At which pressure does the volume per atom of CsCl (rock salt) reach 36.534 Å³, within 0.300 Å³? We answer this with a series of PET-MAD-S 1.6+D3(BJ) calculations in UPET. Only the settings 0, 1, 2, 3 and 4 GPa were available for the calculations, and any answer must be drawn from them.

At 0 GPa, the initial run gives 41.727 Å³. The value so far was too high. Because pressure lowers the volume per atom, the next run used 2 GPa, which gave 37.709 Å³. Drawing a straight line through the last two results places the target near 2.6 GPa. The run at 3 GPa, the nearest possible setting, gives 36.363 Å³. After three runs, the setting 3 GPa gives 36.363 Å³, which meets the target of 36.534 Å³.